### Finding the thickness of a hydrogen-capped film with (001) faces that gives Ge (diamond) the wanted ionisation energy

Task: find the thickness of a hydrogen-capped film with (001) faces at which the ionisation energy of Ge (diamond) reaches 5.35 eV, within 0.05 eV. We answer this with PBEsol calculations in Quantum ESPRESSO 7.5. Pick the setting from this list: 4.3, 8.5, 12.8 and 17.1 Å. Other values cannot be run.

The search starts at 8.5 Å, with a result of 4.78 eV.
The value is too low. We do not yet know the direction. A second run at 4.3 Å gives 5.38 eV.
This is close enough to 5.35 eV. We stop after two runs.